Which of 15 crystals that contain nitrogen comes to a density of 5.47 g/cm³, within 0.40 g/cm³? Calculations with PET-MAD-S 1.6 in UPET 0.3.1, made one candidate at a time, answer this. The mean atomic mass of each candidate is already known and is listed below.

| candidate | structure | mean atomic mass (u) |
|---|---|---|
| HgCN2 | R-3m | 60.15 |
| TiNb4C2N3 | R3m | 48.55 |
| ZrHf2C2N | I4mm | 81.04 |
| Hf3C2N | C2/m | 95.58 |
| GaIn3N4 | C2/m | 58.78 |
| AgTeCN | R3m | 65.37 |
| V2WCN2 | P3m1 | 54.29 |
| AlGa2SbN4 | Pm | 43.03 |
| Sc2TaSbN4 | P-6m2 | 56.08 |
| Al4PN3 | Pm | 22.62 |
| V3B3N8 | P-6 | 21.24 |
| GaInB2N4 | P4/mmm | 32.77 |
| Mg2SbN3 | Cmc2_1 | 35.40 |
| Al2InSbN4 | Pm | 43.32 |
| W3P2N | R32 | 104.58 |

For crystals that contain nitrogen, earlier results indicate that the density is mostly higher where the mean atomic mass is higher. I chose the candidates accordingly.

1. I began with V2WCN2, which gave 9.73 g/cm³.
2. As the result was above the target, the next candidate needed a lower mean atomic mass. Al4PN3, with 22.62 u, gave 3.00 g/cm³.
3. From the last two results, a linear estimate pointed to a mean atomic mass of about 34.24 u. Among the remaining candidates, Mg2SbN3 was closest, with 35.40 u, and its result was 4.32 g/cm³.
4. A straight line through the last two results put the target at a mean atomic mass of about 46.53 u. Of the remaining candidates, TiNb4C2N3 came nearest (48.55 u) and gave 7.41 g/cm³.
5. I estimated the required mean atomic mass at about 40.29 u with a straight line through the last two points. AlGa2SbN4, at 43.03 u, was the closest match left and gave 5.72 g/cm³.

Its value matches the target of 5.47 g/cm³ within the tolerance, so this is the crystal I was looking for.